We want the density of TiNbAlC (P-6m2) at 5.15 g/cm³, within 0.01 g/cm³, and need the biaxial strain in the (0001) plane that gets us there. Method: optB88-vdW, program: VASP 6.6.1. The available settings are limited to -1, -0.5, 0, +0.5 and +1 %, and the answer must be sought among these.

First run at 0 %: 5.21 g/cm³. With the value too high and knowing that stretching a crystal usually lowers its density, we step over to +0.5 %. That run gives 5.18 g/cm³.

A straight line through the last two runs hits the target at about +1.00 %. The nearest available setting is +1 %, which gives 5.15 g/cm³. This falls within the tolerance of the target, and the search ends after three runs.